### Finding the volume per atom at which Tl (Pm-3m) reaches a given pressure

The pressure of Tl (Pm-3m) depends on the volume per atom. We seek the setting that gives 3.2 GPa, within 0.4 GPa, using calculations with r2SCAN in VASP. Runs may be carried out at 28.348, 29.637, 30.926, 33.503, 34.373, 34.792 and 36.08 Å³, and at no other settings.

The calculation at 28.348 Å³, our starting point, gives 5.4 GPa.

We know from physics that a smaller volume means a higher pressure. With the present value too high, the appropriate next setting is 33.503 Å³, and the calculation there gives −0.8 GPa.

From a linear estimate based on the last two runs, the target should be reached at about 30.18 Å³. The run at 29.637 Å³, the nearest possible setting, gives 3.2 GPa.

This lies within the tolerance of the target, and the search ends here after three runs.